**Finding a crystal with a chosen mean nearest-neighbour distance among crystals of four elements**

We search 15 crystals of four elements for a mean nearest-neighbour distance of 2.8392 Å, within 0.0200 Å, calculating one candidate at a time with PBEsol in VASP 6.6.1.

The table gives the mean atomic mass of each candidate, which we know from the start:

| candidate | mean atomic mass (u) |
|---|---|
| MgZn3CdSe5 (Imm2) | 72.77 |
| CrFeCo3Cu3 (P-4m2) | 59.41 |
| TiAl8Cu2Rh (P422) | 41.14 |
| Cr2TlBiO6 (Pmm2) | 61.33 |
| La2NbZnO6 (P4/mmm) | 53.21 |
| AuSbTeSe (R3m) | 131.33 |
| Al2GaBP4 (Pmm2) | 32.30 |
| ZrSiSnC (P3m1) | 62.51 |
| Li4Mn4As3P (P4mm) | 41.94 |
| Mg2Zn3PbTe6 (P3m1) | 101.46 |
| MnZnSeS (R3m) | 57.84 |
| ZnHgSeS (P3m1) | 94.25 |
| TiMo2CN2 (P-6m2) | 46.63 |
| AlIn3Sb2P2 (Cm) | 84.61 |
| In2AgAsSe2 (I-4m2) | 95.06 |

Earlier results for crystals of four elements show that those with a higher mean atomic mass mostly have a larger mean nearest-neighbour distance. We use that to pick which candidate to try.

We try ZrSiSnC first and find 2.2212 Å. The result is below the target, so we go for a higher mean atomic mass. With AuSbTeSe, at 131.33 u, we get 2.8372 Å. So this is the crystal we are looking for, and we stop after two runs.